### A search of crystals of space group P3m1 for a prescribed degree of spin polarisation near the Fermi level

This section searches 8 crystals of space group P3m1 for a degree of spin polarisation near the Fermi level of 27.87 % within 1.00 %, calculating one candidate at a time with r2SCAN in GPAW 26.7.0. The structures used here are those obtained earlier by relaxation with PBE+D3(BJ). The candidates are listed below with their mean atomic mass, which is known beforehand.

```
candidate  mean atomic mass (u)
Re2TeSeS2                   107
ReWSeS3                      91
TiReSeS3                     68
NbVTeS3                      61
ReMoSeS3                     76
VAsBr                        69
ReWTeS3                      99
VMoSeS3                      54
```

For crystals of space group P3m1, previous calculations indicate that the degree of spin polarisation near the Fermi level is mostly lower where the mean atomic mass is higher. The candidates are selected on this basis.

The first candidate is TiReSeS3, whose degree of spin polarisation near the Fermi level comes out as 71.47 %. Too high a result calls for a higher mean atomic mass. The candidate Re2TeSeS2, at 107 u, gives 15.85 %. By a linear estimate, the target corresponds to a mean atomic mass of about 99 u. The candidate nearest to this, ReWTeS3 at 99 u, yields 49.79 %. The search ends without a match. Judging by the results so far and by the rule that guided the search, the wanted crystal should have a mean atomic mass between 99 u and 107 u, yet none of the untried candidates falls in that interval. The closest result was that of Re2TeSeS2, at 15.85 %.